# The band gap of Mo2TeS3 (single layer) as a function of share of S replaced by Se: search for the target value

The share of S replaced by Se at which the band gap of Mo2TeS3 (single layer) reaches 1.85 eV within 0.01 eV is sought. It is determined by HSE06 calculations with VASP. Structures relaxed beforehand with r2SCAN were used. The settings available for runs are limited to 0, 16.7, 66.7, 83.3 and 100 %.

The first run, at 0 %, gives 1.99 eV. With the end of the range already tried and found too high, the remaining settings all lay on one side. Of these, 66.7 % was chosen next. It gave 1.87 eV.

A straight line through the last two runs reaches the target at about 78 %. The nearest available setting is 83.3 %, which gives 1.85 eV. Since the target is reached within the tolerance, the search is complete.